Crystals of four elements: screening for a given mean nearest-neighbour distance

The question is which of 10 crystals of four elements has a mean nearest-neighbour distance of 2.6073 Å, within 0.0300 Å. I calculated candidates one at a time using r2SCAN in VASP. I had the mean atomic mass for every candidate beforehand. Here it is:

```
candidate         mean atomic mass (u)
LaYH6O6 (P-6)                    23.56
WMoSi3Ge (Cm)                    72.78
LaYMgO4 (Aem2)                   45.16
NaCu4Se3S (P3m1)                 60.68
CdCu2WO4 (I4mm)                  60.92
HfTi2NbO8 (Cm)                   41.26
CdAgAsS3 (Cc)                    65.23
TaV2MoO6 (R3)                    47.48
ZrHfTiSe6 (P3m1)                 87.93
NbPtIrW5 (Pmm2)                 174.93
```

Earlier results for crystals of four elements show that those with a higher mean atomic mass mostly have a larger mean nearest-neighbour distance. I used this to guide the choice.

For NaCu4Se3S, the first one I calculated, the mean nearest-neighbour distance is 2.4042 Å.

Too low. I moved to WMoSi3Ge, whose mean atomic mass is higher at 72.78 u, and got 2.5972 Å.

That is close enough to 2.6073 Å, so the search ends with this crystal.